### The strain along [0001] under uniaxial stress at which SrMg2As2 (P-3m1) reaches a target minimum direct gap

We searched for the strain along [0001] under uniaxial stress at which the minimum direct gap of SrMg2As2 (P-3m1) equals 1.24 eV to within 0.01 eV. All runs used PBEsol as implemented in FLEUR. The calculations are limited to 0, +1.5, +3 and +4.5 %.

We started at 0 % and obtained 1.53 eV.

The search began at an extreme setting. That run gave a value above the target. All remaining candidates therefore lie on one side. The next run, at +1.5 %, gives 1.46 eV.

The direction was right, but the step too small. We therefore continued to +3 % and obtained 1.35 eV.

Drawing a straight line through the last two results gives about +4.5 % for the target. The closest setting available, +4.5 %, gave 1.24 eV.

This lies within the tolerance of the target value. No further runs are needed.